This section follows a search for the strain along [1-100] under uniaxial stress that brings the band gap of ZnS (R3m) to 2.697 eV, with a tolerance of 0.010 eV, based on MS0 runs in VASP. The calculations start from structures that had already been relaxed with r2SCAN. Runs are available at -4.5, -3, -1.5 and 0 % and at no other settings, which means the setting in question can only be one of these.

The initial run is made at −1.5 % and gives 2.773 eV. This is too high, and since one run alone does not show which way to go, a second run is made at −4.5 %, giving 2.675 eV. The runs at −4.5 % and −1.5 % fall on either side of the target, and a run at −3 %, between them, gives 2.726 eV. No available setting met the tolerance. The target 2.697 eV lies between the results for −4.5 % and −3 %, which are neighbours among the settings, but neither came close enough. The nearer of the two is −4.5 %, at 2.675 eV, and a straight line between the two results reaches the target at about −3.9 %.